CaF2 (fluorite): finding the share of Ca replaced by Mg that gives the wanted volume per atom

The task is to find the share of Ca replaced by Mg that brings the volume per atom of CaF2 (fluorite) to 13.632 Å³, within 0.200 Å³. Calculations with revPBE in SIESTA answer it. We restrict the search to 0, 25, 50, 75 and 100 %, since the setup allows runs at these settings only.

We start at 0 % and get 14.572 Å³.

At the outermost setting the first run gives a value that is too high. The remaining candidates all lie on one side, and the next run, with 25 %, gives 13.645 Å³.

The value is close enough to 13.632 Å³, so no further runs follow.